This search goes through 12 crystals with the rock-salt structure, calculating one maximum zone-centre phonon frequency without LO shift at a time with PET-OMat-S in UPET, until one comes within 20.0 cm⁻¹ of 279.2 cm⁻¹.

For each candidate we already have the bulk modulus from previous calculations:

```
candidate  bulk modulus (GPa)
TaN                     296.9
YP                       82.4
SnAs                     65.7
LuBi                     50.4
CoO                     162.8
TiAs                    115.5
NbC                     283.6
GaN                     208.8
TaC                     323.1
HfC                     232.7
VC                      274.5
CuO                     168.8
```

The choice of candidate is guided by earlier results for crystals with the rock-salt structure, in which a higher bulk modulus mostly came with a higher maximum zone-centre phonon frequency without LO shift.

First, we calculate CuO. The result is 302.1 cm⁻¹. Too high. The next choice is CoO, with a lower bulk modulus of 162.8 GPa, and it yields 281.3 cm⁻¹. That is close enough to 279.2 cm⁻¹, and the search among the crystals is complete.